This search goes through 9 crystals of four elements to find a density of 6.8 g/cm³ within 0.1 g/cm³. The calculations use PBE+D3(BJ) in VASP 6.6.1, one candidate at a time.

Below, each candidate is listed with its known mean atomic mass.

```
candidate	structure	mean atomic mass (u)
TiWSe2S2	Cm	75.63
Bi2Sb2As3Br3	Cm	112.60
TiReSe2S2	R3m	76.02
HfPtSe3S	Cm	107.09
Hf2VTe3Se3	P3m1	114.18
AlAgNF	P3m1	41.96
CuAsPCl	P3m1	51.22
GePbCS	P3m1	80.98
TaSnSe2S2	Pm	86.95
```

For crystals of four elements, earlier results link the mean atomic mass to the density. Those with a higher mean atomic mass mostly have a higher density. The search makes use of this trend.

1. Starting with TiWSe2S2, the result is 6.6 g/cm³.
2. The result is below the target. A higher mean atomic mass is chosen next: GePbCS, with 80.98 u, which gives 6.7 g/cm³.

The result agrees with the target of 6.8 g/cm³ within the tolerance. This crystal is the one looked for.